Using VASP with r2SCAN, the search determines the share of K replaced by Na at which the median optical transition energy of KHS (Pmc2_1) equals 8.9 eV, within a tolerance of 0.1 eV. A prior relaxation with PBEsol provided the crystal structures on which these calculations are based. Calculations are limited to a fixed set of settings, namely 0, 25, 75 and 100 %.

A first calculation at 100 % yields 8.2 eV.

With the starting setting at the edge of what is available and its result below the target, the search can only proceed in one direction. It moves to 75 %, where the calculation returns 8.3 eV.

The direction of the last step was right but its size was too small, so 0 % is tried next and gives 8.9 eV.

This meets the target within the allowed tolerance, and the search ends with three runs in total.